For a set of 13 crystals of space group P4_2/mnm, the task is to find one with a density of 8.70 g/cm³, within 0.30 g/cm³. Candidates are calculated one by one with PBEsol in VASP.

Below, the table lists the mean atomic mass of each candidate, which is already known.

```
candidate  mean atomic mass (u)
LiO                       11.47
MgC2                      16.11
ZnS                       48.72
Ga3Re                     98.84
AlP                       28.98
CuO                       39.77
MnO2                      28.98
TiSe2                     68.60
MgTe                      75.95
Ta2Al                    129.63
Ta2FeO6                   57.08
Li2AgF6                   26.19
MnF2                      30.98
```

Among crystals of space group P4_2/mnm, a higher mean atomic mass has mostly come with a higher density in earlier results. The search used this to decide which candidate to try.

We start with MgTe, which gives a density of 3.62 g/cm³.

Because this is too low, we move to a higher mean atomic mass and calculate Ta2Al, whose mean atomic mass is 129.63 u. This gives 12.88 g/cm³.

From a straight line through the last two results, the target should lie at a mean atomic mass of about 105.40 u. Ga3Re, at 98.84 u, is the nearest of those left and gives 9.02 g/cm³.

The search ends here without a match. After three runs, the results and the search rule place the mean atomic mass of the wanted crystal between 75.95 u and 98.84 u, but no remaining candidate falls in that interval. Ga3Re came closest at 9.02 g/cm³.